## Search over pressure for the target c-axis Drude plasma energy of CuAu (P4/mmm)

Objective: find the pressure at which the c-axis Drude plasma energy of CuAu (P4/mmm) reaches 8.18 eV, within 0.01 eV. Method: PBE calculations in VASP. The accessible settings are limited to 0, 1.5, 3, 4.5 and 6 GPa.

The search starts at 0 GPa, which gives 8.14 eV.

First run at an extreme setting: value too low. Remaining settings are all on one side. Next run: 1.5 GPa, result 8.18 eV.

The target of 8.18 eV is met within tolerance, and the search stops here.